This search concerns SrInGe (Pnma): which strain along [100] under uniaxial stress brings its volume per atom to 28.229 Å³, within 0.020 Å³? Each run is a calculation with MACE-MPA-0 in MACE 0.3.16. The available settings are limited to 0, +1, +2 and +3 %, and no runs can be made at other values.

The initial run at 0 % gives a value of 27.820 Å³. The value obtained is too low. Physically, stretching a crystal usually gives it more volume. The search accordingly proceeds to +2 %, with a result of 28.102 Å³.

The last two runs, joined by a straight line, point to about +2.9 %. At +3 %, the nearest setting available, the result is 28.242 Å³. This value meets the tolerance, and no further runs are needed.